The volume per atom of BaTi2PbO6 (Fm-3m) depends on the pressure. The aim is a value of 11.9 Å³, within 0.1 Å³. The runs use PET-MAD-S 1.6 in UPET 0.3.1. Calculations are available only at 0, 4, 8, 12 and 16 GPa.

The first run is at 0 GPa. It gives 12.4 Å³.

A result that is too high calls for a change of setting. The change is chosen because pressure lowers the volume per atom. 8 GPa is taken next. It yields 11.9 Å³.

The tolerance is met. The search took two runs in total.